To find a crystal with a density of states near the Fermi level of 0.7 states/eV per atom within 0.1 states/eV per atom among 8 crystals of space group Amm2 that contain silicon, candidates are calculated one after another with TPSS in VASP 6.6.1. All structures were first relaxed with r2SCAN and then used for these calculations.

The search can draw on the mean atomic mass, which is known for every candidate:

```
candidate  mean atomic mass (u)
PtWMoSi3                  93.19
PdPtSi                   109.86
La2InSi                  105.18
La2SiGe                   94.63
TiWMoSi3                  68.65
Mo2Si3Ge                  58.13
PdWMoSi3                  78.41
WMoSi3Ge                  72.78
```

Among crystals of space group Amm2 that contain silicon, a higher mean atomic mass mostly goes with a higher density of states near the Fermi level, according to earlier results. The search uses this trend to pick the next candidate.

Calculation starts with La2InSi, whose density of states near the Fermi level comes out at 1.0 states/eV per atom.

This is too high, so a crystal with a lower mean atomic mass is next: PtWMoSi3, with 93.19 u. It gives 0.7 states/eV per atom.

With this result the crystal sought is found, and no further candidates are examined.